### Search among crystals of space group Pmm2 that contain tin for a wanted transverse speed of sound

This search went through 10 crystals of space group Pmm2 that contain tin to find one with a transverse speed of sound of 1.57 km/s, within 0.07 km/s, with the transverse speed of sound obtained for each candidate in turn from MACE-MPA-0 calculations in MACE.

Before the search, the mean atomic mass of every candidate was already known. The values are listed here.

\begin{tabular}{lr}
\hline
candidate & mean atomic mass (u) \\
\hline
NaLaSn2O6 & 50 \\
GeSnPb3C3 & 106 \\
Ba10Al10InSn & 85 \\
Ag5PdSn2 & 110 \\
Ca2TiSnO6 & 34 \\
TiSnPb2O6 & 68 \\
NiCu5Sn2 & 77 \\
Ni2CuSn & 75 \\
Zn2Cd2GeSnO8 & 48 \\
KLaSn2O6 & 51 \\
\hline
\end{tabular}

Earlier results for crystals of space group Pmm2 that contain tin showed that those with a higher mean atomic mass mostly had a lower transverse speed of sound, and this guided the choice of candidates.

1. The first candidate was KLaSn2O6, whose transverse speed of sound came out at 3.65 km/s.
2. That was too high, so a crystal with a higher mean atomic mass came next: Ag5PdSn2, whose mean atomic mass was 110 u. It gave 1.42 km/s.
3. A linear estimate based on the last two results gave a mean atomic mass of about 106 u. GeSnPb3C3, with 106 u, came nearest of the candidates left and gave 2.02 km/s.

The search was closed after three runs without a result. Judging by the computed values and the rule used to choose candidates, the wanted mean atomic mass lay between 106 u and 110 u. None of the untried candidates had a mean atomic mass in that interval. Ag5PdSn2's value of 1.42 km/s was the closest one reached.